## Searching crystals that contain oxygen for a chosen mean nearest-neighbour distance

This search goes through 9 crystals that contain oxygen to find one with a mean nearest-neighbour distance of 1.39 Å, within 0.02 Å. The mean nearest-neighbour distance is calculated with CHGNet 0.3.0 in the chgnet package, one candidate at a time. We already know the mean atomic mass of all candidates. It is listed below.

<table>
<tr><th>candidate</th><th>structure</th><th>mean atomic mass (u)</th></tr>
<tr><td>Ba2ScNbO6</td><td>Pmm2</td><td>50.85</td></tr>
<tr><td>WSiO5</td><td>I4mm</td><td>41.70</td></tr>
<tr><td>Fe2OF3</td><td>Pmn2_1</td><td>30.78</td></tr>
<tr><td>ScAlGa2O6</td><td>R3</td><td>30.74</td></tr>
<tr><td>HfTi3O8</td><td>Cmmm</td><td>37.51</td></tr>
<tr><td>KLiTa2O6</td><td>R3</td><td>50.39</td></tr>
<tr><td>CO2</td><td>P3_121</td><td>14.67</td></tr>
<tr><td>LiMoP2O8</td><td>P2_1/c</td><td>24.40</td></tr>
<tr><td>MgTaO3</td><td>cubic perovskite</td><td>50.65</td></tr>
</table>

Among crystals that contain oxygen, those with a higher mean atomic mass have mostly shown a larger mean nearest-neighbour distance in earlier results. That rule guides the choice here. Starting with MgTaO3, the calculation yields 2.17 Å. The value lies above the target. A crystal with a lower mean atomic mass is therefore next: CO2, whose mean atomic mass is 14.67 u. It gives 1.39 Å. Here we have found the crystal we wanted, after two runs.